What biaxial strain in the (001) plane brings the strain normal to the plane of ZrHf2TiN4 (Pmm2) to 1.46 %, within 0.10 %? This was settled by calculations with PBE, using VASP. Calculations are restricted to the settings -2, -1, +1 and +2 %, and no others can be run.

A first run was made at +1 % and gave -0.67 %. The run so far gave a value that is too low, and a crystal that is stretched in a plane usually gets thinner across it. This points towards -1 %, which was run next and gave 0.70 %. From a straight line through the last two runs, the target is expected at about -2.1 %. The closest available setting is -2 %, and it gave 1.44 %. The tolerance is met by this value, so the search was concluded.